This search looked for a crystal among 11 crystals that contain oxygen whose refractive index came to 2.38 within 0.03, calculating each candidate in turn with PBEsol in VASP. The band gap of each candidate was known from earlier calculations and is listed in the table below.

| candidate | band gap (eV) |
|---|---|
| CsTaO3 (cubic perovskite) | 1.8 |
| KPH2SO3 (Cm) | 4.6 |
| LiBrO3 (R3m) | 3.6 |
| SrZrO3 (cubic perovskite) | 3.3 |
| GaBiO3 (Cm) | 2.0 |
| MgSeO4 (Cmcm) | 3.0 |
| LaLuTaNbO8 (P2) | 3.5 |
| Li2TaNbO6 (P4/mmm) | 1.6 |
| La2AlGaO6 (R-3) | 4.3 |
| Mg2SnO4 (P-3m1) | 2.0 |
| Zr2SiGeO8 (Cmm2) | 2.5 |

Among crystals that contain oxygen, a larger band gap had mostly gone with a lower refractive index in earlier results, and the candidates were chosen accordingly. The search started with Zr2SiGeO8, for which the result was 2.20. Since the value was below the target, the search moved to a smaller band gap with GaBiO3, at 2.0 eV, which gave 2.39. This was the crystal that had been looked for, and the search ended.